For Fe3Co3Ni4 (P4mm), the strain along [001] under uniaxial stress is varied until the calculated volume per atom equals 11.10 Å³ within 0.01 Å³. All runs use PBE in VASP 6.6.1. Calculations are available only at the settings -2, -1, 0, +1 and +2 %.

The initial run is made at 0 % and gives 11.14 Å³.

It is established that stretching a crystal usually gives it more volume. Since the value so far is too high, the search moved to -1 %, where the calculation gave 11.10 Å³.

That result is within the tolerance, and the search is complete after two runs.